The question here is which pressure gives TaSbO5 (I4mm) a lattice parameter c of 8.9632 Å, within 0.0700 Å. It is answered by a series of PBE calculations in CP2K 2026.2. Calculations are available only at the settings 0, 5, 10 and 20 GPa.

The search begins at 0 GPa, where the result is 9.3134 Å.

The value so far is too high. Since pressure usually shortens the lattice parameters, the next run used 10 GPa, which gave 8.6750 Å.

The last two results, joined by a straight line, point to about 5.5 GPa. Since the nearest available setting is 5 GPa, the next run is made there. It gives 9.0008 Å.

The result falls within the tolerance, which ends the search after three runs.